This section looks for the pressure at which the density of states near the Fermi level of Mn2SeO (R-3m) comes to 0.51 states/eV per atom (to within 0.01 states/eV per atom). The calculations use PBEsol in VASP. A run may be requested at 0, 5, 10 and 15 GPa, but not at any other setting.

We begin at 0 GPa, which gives 0.45 states/eV per atom.

With the first run already at an end of the range and its value too low, there was just one direction left to go. Moving that way to 5 GPa gave 0.47 states/eV per atom.

From the last two runs, a linear estimate places the target near 15.0 GPa. The run at 15 GPa, the nearest available, yields 0.54 states/eV per atom.

A linear estimate from the last two runs puts the target at roughly 10.7 GPa. We therefore run at 10 GPa, the closest available setting, and obtain 0.51 states/eV per atom.

That is close enough to the target to count, and the search ends here.